# Locating the thickness of a film with (11-20) faces that sets the surface energy of Al2PN (P3m1)

Calculations with PBE in VASP were used to find the thickness of a film with (11-20) faces at which Al2PN (P3m1) has a surface energy of 0.277 J/m², within 0.020 J/m². The accessible settings are restricted to 5.2, 7, 8.7 and 10.5 Å.

At 10.5 Å, the first calculation gave 0.171 J/m². The search began at an extreme setting. That run gave a value below the target. All remaining candidates therefore lie on one side. The next run, at 7 Å, gives 0.346 J/m². Since the results at 7 Å and 10.5 Å bracket the target, we next ran at 8.7 Å, which lies between them, and obtained 0.281 J/m². This meets the tolerance. In total, the search required three runs.

A complete record of the runs, in the order in which they were made, is given in the table below.

| thickness (Å) | surface energy (J/m²) |
|---|---|
| 10.5 | 0.171 |
| 7 | 0.346 |
| 8.7 | 0.281 |